**Effect of biaxial strain in the (0001) plane on the band gap of Bi2Te3 (R-3m)**

The aim is to find the biaxial strain in the (0001) plane at which the band gap of Bi2Te3 (R-3m) reaches 0.17 eV, within 0.01 eV. This is determined by calculations with PBE+D3(BJ) in the unnamed plane-wave code. No settings other than -1.6, -0.8, 0, +0.8 and +1.6 % are accessible to calculation.

The search begins at 0 %, where the result is 0.26 eV. This value is too high, and a single run does not show which way to go. A second run is therefore made at +0.8 %, giving 0.21 eV.

A linear estimate from the last two runs places the target near +1.44 %. The closest available setting is +1.6 %, which gives 0.17 eV. This result lies within the tolerance, and the search ended.